Using PBE in the unnamed plane-wave code, the density of WMoSi3Ge (Amm2) is calculated at several values of the strain along [001] under uniaxial stress until it comes to 8.64 g/cm³, within 0.01 g/cm³. The available settings are -2.25, -1.5, -0.75 and 0 %. Runs at other values are not possible.

At 0 % the result is 8.60 g/cm³. Current value: too low. Because stretching a crystal usually lowers its density, the search moves toward −1.5 %. Result: 8.68 g/cm³. The linear estimate from the last two runs is about −0.75 %. The nearest setting that can be used is −0.75 %. It gives 8.64 g/cm³. The result falls within the tolerance. No further runs are needed.